The question here is at which biaxial strain in the (0001) plane the band gap of AlInSbAs (R3m) reaches 0.39 eV, within 0.01 eV. Calculations with r2SCAN+D3(BJ) in GPAW 26.7.0 answer it. For the crystal structures, a relaxation with another method, PBE, was done first. Keep in mind that we can only run the calculations at -3.6, -2.4, -1.2 and 0 %, so the answer has to be one of those settings.

The first run, at 0 %, gives 0.28 eV. Starting at an extreme setting has a useful consequence here: the value was too low, so every remaining candidate lies on the same side. The next run used -1.2 % and returned 0.35 eV. A linear estimate from the last two runs suggests -1.9 %. I ran the nearest available setting, -2.4 %, and got 0.41 eV. Between -2.4 % and -1.2 % there is no setting left to try, and neither result is within the tolerance of the target. The target, 0.39 eV, lies between them. The nearest result is that of -2.4 %, 0.41 eV, and a linear interpolation puts the crossing at about -2.0 %.